# Setting the density of YAlN2 (P3m1) by biaxial strain in the (0001) plane

The aim is to find the biaxial strain in the (0001) plane at which YAlN2 (P3m1) has a density of 4.37 g/cm³ within 0.01 g/cm³, using LDA calculations in VASP 6.6.1. Runs are available only at -2, -1, 0, +1 and +2 %.

The first run, at 0 %, gives 4.33 g/cm³. The result so far is too low. Since stretching a crystal usually lowers its density, the next run uses -2 %, which gives 4.42 g/cm³. A straight line through the last two runs reaches the target at about -0.9 %. The nearest available setting, -1 %, gives 4.37 g/cm³. The value falls inside the tolerance, and the search ends here.

The table below lists all runs described above in the order in which they were made.

```
strain (%)  density (g/cm³)
0                      4.33
-2                     4.42
-1                     4.37
```